Our goal is a crystal with an ionisation energy of 6.553 eV, allowing 0.090 eV either way. There are 12 films that contain sulfur to choose from, and each calculation, done with PBE in the unnamed plane-wave code, covers one of them. For each candidate, the mean nearest-neighbour distance is known from earlier calculations and is shown in the table.

```
candidate,crystal structure,film,mean nearest-neighbour distance (Å)
CdPbSeS(11-20),R3m,8.5 Å,2.5853
Mg3HgSeS3(11-20),P3m1,10.3 Å,2.4525
ZnCd2Se2S(100),I-4m2,8.4 Å,2.4839
Zn2Hg2TeSe2S(11-20),R3m,8.6 Å,2.4800
BeS(110),zinc blende,5.2 Å,2.0483
BaS(110),rock salt,9.1 Å,3.0298
Cd2Hg2SeS3(11-20),P3m1,10.7 Å,2.5004
SnPbSeS(11-20),R3m,12.8 Å,2.7378
CdSO4(100),Pmn2_1,9.9 Å,1.6215
Pb4SeS3(11-20),R-3m,6.4 Å,2.7695
SnPb4S5(100),I4/mmm,8.5 Å,2.7370
Li3PSe2S2(100),P-42_1m,12.3 Å,2.2661
```

Earlier results for films that contain sulfur show that those with a larger mean nearest-neighbour distance mostly have a lower ionisation energy. We use this to guide the choice.

We start with BaS(110), which gives 3.932 eV. Being below the target, the result points to a smaller mean nearest-neighbour distance. For BeS(110) (mean nearest-neighbour distance 2.0483 Å), the calculation gave 6.509 eV. This crystal fits the target, and the search is done.